This search looks for a longitudinal speed of sound of 3.852 km/s, within 0.100 km/s, among 12 crystals of space group Pmm2 that contain phosphorus, calculating one candidate at a time with MACE-MPA-0 in MACE. Earlier calculations give the volume per atom of each candidate:

| candidate | volume per atom (Å³) |
|---|---|
| Ga2In2SbAs2P | 27.294 |
| Al2In2SbAs2P | 26.893 |
| Ga4SbAs2P | 24.267 |
| Al3SbAsP | 24.160 |
| AlSb3P4 | 22.838 |
| TaNbP2 | 15.500 |
| Al3InSbAs2P | 25.465 |
| Al4As3P | 22.659 |
| Al4SbAs2P | 23.988 |
| Nb2AsP | 16.523 |
| In4SbAs2P | 30.272 |
| Al3BAs2P2 | 19.673 |

In earlier results for crystals of space group Pmm2 that contain phosphorus, those with a larger volume per atom mostly have a lower longitudinal speed of sound. The choice of candidate follows this trend.

For Al2In2SbAs2P, the first candidate, the longitudinal speed of sound comes out as 4.664 km/s. This is too high, so the next candidate has a larger volume per atom: In4SbAs2P, at 30.272 Å³. It gives 3.880 km/s. This crystal is the one sought, and the search ends.